We want to find the share of Co replaced by Ge at which Co (hcp) has a lattice parameter c of 3.979 Å, to within 0.001 Å, using PBEsol in the unnamed code. Only the settings 0, 2.78, 4.17 and 6.25 % are available for runs, so the search is limited to these.

At 4.17 %, the first calculation yields 3.985 Å.

This is too high, and a single run does not tell us which way to go, so a second run is made at 2.78 %. It gives 3.979 Å. That is close enough to the target of 3.979 Å, and no further runs are needed.